One candidate at a time, the degree of spin polarisation near the Fermi level is calculated with revPBE in GPAW until one of 11 crystals of two elements gives 12 % within 3 %. Earlier calculations give the following volume per atom for the candidates.

```
candidate          volume per atom (Å³)
TiCo (CsCl type)                  13.58
AlCo (WC type)                    12.58
FeCo (CsCl type)                  11.83
ZrCu (CsCl type)                  17.83
CoSi (CsCl type)                  11.05
VO2 (fluorite)                     9.17
NiPt2 (fluorite)                  16.24
AlFe (CsCl type)                  12.17
VPt3 (Cu3Au type)                 15.24
Al2Co (CdI2 type)                 13.97
CoSe (NiAs type)                  14.98
```

The choice of candidate relies on earlier results for crystals of two elements, in which a larger volume per atom mostly came with a lower degree of spin polarisation near the Fermi level.

First run on CoSe: 5 %. A smaller volume per atom should raise the result. Candidate Al2Co (13.97 Å³) gives 13 %. This crystal meets the target within tolerance, found after two runs. End of search.